# Finding a crystal with a target formation energy among crystals of four elements

The task is to find a formation energy of -2.40 eV/atom, within 0.10 eV/atom, among 12 crystals of four elements. Candidates are calculated one at a time using r2SCAN in VASP 6.6.1. The table lists the mean nearest-neighbour distance for each candidate, taken from earlier calculations.

```
candidate   structure  mean nearest-neighbour distance (Å)
Ag6AsPS6           R3                                2.308
W2SiGeO8          I-4                                1.832
NaLaRu2O6        Imm2                                2.056
Zn3HgSe2S2         Cm                                2.414
V2WMoO10          P-4                                1.730
Y4Ti3SnO14       R-3m                                2.031
Al2In2Sb3N       Cmm2                                2.320
GePbH2O4        I-42d                                1.453
Al2Ga2SbP3       Amm2                                2.403
In4SbAsP2       P-42m                                2.623
Hf2NbVO8          I-4                                1.954
CsMo2BiO8       P-3m1                                1.931
```

Among crystals of four elements, a larger mean nearest-neighbour distance has mostly gone with a higher formation energy in earlier results, and the search uses this as a guide.

1. The calculation for Al2Ga2SbP3, the first candidate, yields a formation energy of -0.46 eV/atom.
2. The result exceeds the target. We move to a smaller mean nearest-neighbour distance and take W2SiGeO8 (1.832 Å), which yields -1.93 eV/atom.
3. From the last two results, a linear estimate points to a mean nearest-neighbour distance of roughly 1.649 Å. Among those left, V2WMoO10 is closest with 1.730 Å. It returns -2.38 eV/atom.

With this, the crystal that was looked for is found.